The target is a band gap of 3.336 eV ± 0.020 eV for KHf2BiO6 (Amm2). The required biaxial strain in the (001) plane is found from PBE runs in CP2K. Calculations are available only at 0, +1.5, +3 and +4.5 %.

The run at 0 % returns 3.461 eV.

An end setting was tried first, and its result exceeded the target. Settings on one side are left, so +3 % is run next, yielding 3.218 eV.

Linear estimation puts the target at about +1.5 %. The nearest setting available is +1.5 %, giving 3.347 eV.

This meets the target of 3.336 eV within tolerance, ending the search after three runs.